For BaO2 (I4/mmm), the question is what biaxial strain in the (110) plane gives an in-plane stress of 2.33 GPa, within 0.30 GPa. Runs at different settings were calculated in VASP with PBE. Calculations can only be carried out at the following settings: -2, -1, +1 and +2 %.

Starting at -2 %, the calculated value is -3.01 GPa. At this stage the value is too low. Since more stretching needs more tensile stress, the search moved to +1 %, and the calculation there gave 1.21 GPa. Drawing a straight line through the last two results puts the target at about +1.8 %. The closest available setting is +2 %, and there the value is 2.22 GPa. Since this lies within the tolerance, no further runs are needed.